Target: a minimum direct gap of 1.502 eV for MgS2 (R-3m), tolerance 0.006 eV. Variable: thickness of a film with (11-20) faces. Calculations: r2SCAN in the unnamed code. Runs are available only at the following settings: 4, 10, 15.9 and 21.9 Å.

A first calculation at 15.9 Å returns 1.516 eV. Too high. To establish the direction, the next run is at 10 Å, which gives 1.581 eV. Reversing direction, the run at 21.9 Å gives 1.502 eV. This satisfies the tolerance, so no further runs are needed. Total: three runs.